**Which of the crystals of space group I-4 has the required Debye temperature**

Among 14 crystals of space group I-4, we seek one whose Debye temperature is 188 K, to within 10 K. Each candidate is calculated in turn with PET-OMat-S, using UPET 0.3.1.

Each candidate's mean atomic mass is known already, and the table below lists it.

```
candidate,mean atomic mass (u)
MgCu2GeTe4,92
GaCuHg2Se4,106
CdCuAgSiTe4,103
ZnAg2SiSe4,78
WMoPb2O8,69
LiPbBO4,41
LuYV2O8,41
VBi2AsO8,56
VZnCu2S4,46
GaCuHg2Te4,131
Si5PbN8,33
Al2CuAgS4,44
ScTlAg2S4,74
GaCuHg2S4,83
```

The choice is guided by a tendency seen in earlier results for crystals of space group I-4: a higher mean atomic mass mostly goes with a lower Debye temperature. We begin with GaCuHg2Te4, for which the calculation gives 169 K. Too low a value calls for a lower mean atomic mass. The next candidate is GaCuHg2Se4, at 106 u, and it yields 191 K. This meets the requirement, and the search is complete after two runs.